Screening crystals that contain aluminium for a target minimum direct gap

The minimum direct gap is to be calculated, candidate by candidate, for 10 crystals that contain aluminium until one matches 1.8 eV within 0.1 eV. All runs use PBE in SIESTA. The structures used here were obtained from an earlier relaxation with PBEsol. The table lists each candidate with its known mean atomic mass.

```
candidate           mean atomic mass (u)
ScAl2InO6 (P-3m1)                  30.97
LiAlPF (P6_3mc)                    20.97
Ba2VAlO6 (Pmm2)                    44.86
AlGa2SbAs2 (Imm2)                  73.01
NbAlPb2O6 (P4/mmm)                 63.03
YScAl2O6 (R32)                     28.38
AlGaO3 (R32)                       28.94
AlGa5N6 (P3m1)                     38.30
Sr2TaAlO6 (P4/mmm)                 47.92
YAlGaN3 (C2/m)                     37.94
```

Earlier results for crystals that contain aluminium show that a higher mean atomic mass mostly goes with a smaller minimum direct gap, which guides the choice of candidates.

We start with AlGa2SbAs2, which gives 0.6 eV. Too low: the next candidate needs a lower mean atomic mass. NbAlPb2O6, at 63.03 u, yields 0.8 eV. To raise the result, the search moves to a lower mean atomic mass with Sr2TaAlO6 (47.92 u), which gives 1.7 eV. After three runs, this crystal is identified as the one sought.